Problem: which of 12 crystals that contain caesium has a band gap of 2.848 eV, to within 0.200 eV? We calculate the band gap with mBJ in VASP 6.6.1, one candidate at a time. Each crystal structure was first relaxed with r2SCAN, and the calculations started from these geometries. As a guide we use the mean atomic mass, known for all candidates and listed below.

| candidate | mean atomic mass (u) |
|---|---|
| Cs2LiScCl6 (R-3m) | 53.04 |
| Cs3Sb (Fm-3m) | 130.12 |
| Cs2PtI6 (Fm-3m) | 135.81 |
| CsGaO2 (Fd-3m) | 58.66 |
| Cs2O (R-3m) | 93.94 |
| CsSrCl3 (cubic perovskite) | 65.38 |
| Cs2Se3 (Cmc2_1) | 100.55 |
| CsZnAs3O6 (R3) | 47.19 |
| Cs2AgBiF6 (Fm-3m) | 69.67 |
| Cs2TeI3Cl3 (Fmm2) | 97.83 |
| Cs6S2ICl (P-6m2) | 102.39 |
| CsBiF4 (R-3m) | 69.65 |

Previous results for crystals that contain caesium indicate that the band gap is mostly smaller when the mean atomic mass is higher. That helps us choose among the candidates.

The first candidate is CsGaO2, and its band gap comes out as 4.949 eV.

The value exceeds the target. Next is Cs2O, with a higher mean atomic mass, namely 93.94 u. The calculation gives 2.836 eV.

That makes it the crystal we set out to find.